The volume per atom of HfO2 (P4_2/nmc) should reach 10.97 Å³ within 0.03 Å³. The strain along [001] under uniaxial stress is varied to find the point. Method: PBEsol, program: VASP. The choice is limited to -1.5, 0, +1.5 and +3 %. Runs at other settings are not possible.

Run 1, at 0 %: 10.79 Å³. Stretching a crystal usually gives it more volume. The value so far is too low. So +1.5 % is tried next. It gives 10.92 Å³.

The last step went the right way but not far enough. The next run is at +3 %. It gives 11.05 Å³. Result: no available setting fits. The target of 10.97 Å³ falls between +1.5 % and +3 %. Neither result is within the tolerance. Best result: +1.5 %, with 10.92 Å³. A straight line between the two would hit the target near +2.1 %.

Below is the full list of runs, kept in the order they were made.

| strain (%) | volume per atom (Å³) |
|---|---|
| 0 | 10.79 |
| 1.5 | 10.92 |
| 3 | 11.05 |